This section looks at the maximum zone-centre phonon frequency without LO shift of Mg2CdAg (Heusler). We look for the pressure where it equals 239 cm⁻¹, within 2 cm⁻¹. All runs use PET-MAD-S 1.6 in UPET. Only the following settings are possible for the runs: 0, 2, 4 and 8 GPa.

The first result, at 0 GPa, is 225 cm⁻¹. The search started at one end of the range, and the result was too low. That leaves only the settings on one side. I chose 2 GPa for the next run. The result was 239 cm⁻¹. This result is within the tolerance. The search took two runs in total.